A search among crystals of space group F-43m for a crystal with a given elastic constant C44

Aim of this experiment: find, among 9 crystals of space group F-43m, one with an elastic constant C44 of 78 GPa (tolerance 3 GPa). Method: MACE-MPA-0 in MACE, one candidate after the other. The following table gives, for each candidate, the volume per atom as found in earlier calculations.

```
candidate  volume per atom (Å³)
TiAl4W                    15.13
LuZnAlPd                  17.56
LiNiRhBi                  15.61
Mg2InPd                   18.56
TiTaRu4                   15.41
RbIO4                     24.88
Au4PbBi                   22.45
AlNi2Au                   13.23
MgAl4HgO8                 10.57
```

To guide the choice, we rely on a trend seen in earlier results for crystals of space group F-43m: where the volume per atom is larger, the elastic constant C44 is mostly lower.

The first candidate is LuZnAlPd. Its elastic constant C44 comes out as 15 GPa. That is too low, so a crystal with a smaller volume per atom is next: MgAl4HgO8, with a volume per atom of 10.57 Å³. It gives 97 GPa. Joining the two latest results by a straight line, we expect the target near a volume per atom of 12.19 Å³. We take AlNi2Au, whose volume per atom of 13.23 Å³ is nearest, and obtain 77 GPa. That meets the target of 78 GPa, so the search stops with this crystal.